Calculations with v2-sregTM in VASP 6.6.1 are used to find the pressure at which the minimum direct gap of Sc2Sb2Te3Se3 (Pm) comes to 0.39 eV, within 0.01 eV. The structures themselves come from an earlier relaxation with r2SCAN+D3(BJ). The available runs cover 0, 1, 2 and 4 GPa and nothing in between.

A first run at 0 GPa returns 0.52 eV. An extreme setting was tried first, and the result was too high. The settings on the far side of it do not exist, so the search turns to 2 GPa. This run gives 0.45 eV. A linear estimate from the last two results points to about 3.7 GPa. We run the nearest available setting, 4 GPa, and get 0.38 eV. This lies close enough to the target to end the search.